# Data on crystals that contain antimony: selection by volume per atom

Which of 9 crystals that contain antimony has a volume per atom of 34.324 Å³, within 0.700 Å³? The volume per atom is calculated for one candidate at a time, with PBE+rVV10L in VASP. For all candidates, the mean atomic mass is known beforehand. The values are listed below.

<table>
<tr><th>candidate</th><th>structure</th><th>mean atomic mass (u)</th></tr>
<tr><td>CoSbO3</td><td>P4mm</td><td>45.74</td></tr>
<tr><td>GaIn2Sb3</td><td>Imm2</td><td>110.77</td></tr>
<tr><td>B2SbN</td><td>P-6m2</td><td>39.35</td></tr>
<tr><td>GaSb</td><td>zinc blende</td><td>95.74</td></tr>
<tr><td>In2SbAs</td><td>P4mm</td><td>106.58</td></tr>
<tr><td>In3Sb2As</td><td>Imm2</td><td>110.48</td></tr>
<tr><td>In2SbAs</td><td>R3m</td><td>106.58</td></tr>
<tr><td>Bi2SbS3</td><td>P3m1</td><td>105.98</td></tr>
<tr><td>Bi5Sb3</td><td>R3m</td><td>176.27</td></tr>
</table>

For crystals that contain antimony, earlier results indicate that the mean atomic mass and the volume per atom mostly rise together. Candidates were therefore chosen on this basis.

In2SbAs (R3m) is calculated first. A volume per atom of 32.460 Å³ is obtained.

Since the value is too low, a candidate with a higher mean atomic mass is chosen. GaIn2Sb3 (110.77 u) gives 33.605 Å³.

The last value lies below the target. Moving to a higher mean atomic mass, Bi5Sb3 (176.27 u) is calculated, and 34.110 Å³ is obtained.

The target of 34.324 Å³ is matched within the tolerance by this crystal, and the search was closed after three runs.